### Finding a crystal with a given formation energy among crystals of three elements

Using VASP 6.6.1 with r2SCAN+rVV10, we calculate the formation energy of 15 crystals of three elements one at a time, until one reaches -2.6327 eV/atom within 0.1000 eV/atom. Known values of the volume per atom, taken from earlier calculations, are given for all candidates in the table.

```
candidate	structure	volume per atom (Å³)
PtMoTe4	P2/m	26.0
In2SbP	P-4m2	29.9
GeSeS	P3m1	21.4
Ta2ZnS4	P-3m1	17.3
WSeS	P-6m2	19.3
SrSn3O4	Cm	17.4
In4AsP3	Amm2	26.1
Ga2TeSe	P3m1	27.4
Ti2AlN	P6_3/mmc	13.0
HfSnS4	P2/m	22.8
Ge2TeSe	P2_1/m	26.1
PdGeS3	C2/m	21.3
HfGeSe	P4/nmm	18.6
AlInO3	R3m	10.8
Zr3TiO8	I-42m	11.0
```

The choice is guided by earlier results for crystals of three elements: where the volume per atom is larger, the formation energy is mostly higher as well.

We start with Ga2TeSe, which gives -0.5096 eV/atom.

The value lies above the target. Next is Ti2AlN, whose volume per atom of 13.0 Å³ is smaller, and it gives -1.3381 eV/atom.

Too high. Moving to a smaller volume per atom, we try AlInO3 (10.8 Å³) and get -2.6382 eV/atom.

The search is therefore over: this crystal meets -2.6327 eV/atom.